Choosing the biaxial strain in the (001) plane to tune the in-plane stress of Ti3V3C2N4 (C2/m)

At which biaxial strain in the (001) plane does the in-plane stress of Ti3V3C2N4 (C2/m) reach 5.86 GPa, within 1.00 GPa? Calculations with PET-OMat-S in UPET answer this. The possible settings are -2.4, -1.2, +1.2 and +2.4 %, and no others.

The run at -2.4 % comes first and gives -14.65 GPa.

With the value too low and given that more stretching needs more tensile stress, the search continues at -1.2 %: -7.04 GPa.

A linear estimate from the last two runs puts the target at about +0.8 %, so we run the closest setting, +1.2 %, and get 6.02 GPa.

The target, 5.86 GPa, is met within tolerance, and the search ends.

The table lists every run above in order.

| strain (%) | in-plane stress (GPa) |
|---|---|
| -2.4 | -14.65 |
| -1.2 | -7.04 |
| 1.2 | 6.02 |